This search looks for a crystal with an ionisation energy of 3.73 eV, within 0.06 eV, among 8 films with (11-20) faces. Each candidate in turn gets a revPBE+D3(BJ) calculation in VASP. All calculations use structures relaxed beforehand with PBEsol. The following table lists the band gap for each candidate, taken from earlier calculations.

```
candidate          crystal structure    film  band gap (eV)
AlAuTe2(11-20)                   R3m   4.5 Å          2.021
Ca2BrCl3(11-20)                P-6m2   4.7 Å          4.791
Li2AlAuAs2(11-20)                R3m   8.5 Å          0.602
GaInN2(11-20)                   P3m1   8.4 Å          0.825
GaInP2(11-20)                   P3m1   8.0 Å          1.739
KHgSb(11-20)                P6_3/mmc   7.2 Å          0.315
Al4SbAsP2(11-20)                 R3m  10.0 Å          0.399
CaLiGaAs2(11-20)                P3m1   8.3 Å          0.719
```

Earlier results for films with (11-20) faces show that those with a larger band gap mostly have a higher ionisation energy. This guides the choice of the next candidate.

First, we calculate Al4SbAsP2(11-20) and obtain 4.89 eV. Since the value is too high, the next choice is KHgSb(11-20), with a smaller band gap of 0.315 eV. The calculation returns 3.73 eV. This crystal matches the target of 3.73 eV, so no further candidate is needed.